# The strain along [110] under uniaxial stress at which Na2Mn2SbAs (P4mm) reaches the wanted density

In this part we want to find the strain along [110] under uniaxial stress at which the density of Na2Mn2SbAs (P4mm) reaches 4.725 g/cm³, within 0.006 g/cm³. To answer this we ran calculations with PBEsol in VASP. The runs were limited to -2.4, -1.2, 0, +1.2 and +2.4 %, so no other settings were available to us.

The first run, at +2.4 %, gives 4.604 g/cm³. So far the value is too low. We know that stretching a crystal usually lowers its density, so the next step was 0 %, which gave 4.669 g/cm³.

Drawing a straight line through the last two results puts the target near −2.1 %, so we ran the closest available setting, −2.4 %, and got 4.725 g/cm³. This meets the target of 4.725 g/cm³ within the tolerance, which ends the search.

Below is a table of all the runs mentioned above, kept in the order in which they were run.

```
strain (%)  density (g/cm³)
2.4                   4.604
0                     4.669
−2.4                  4.725
```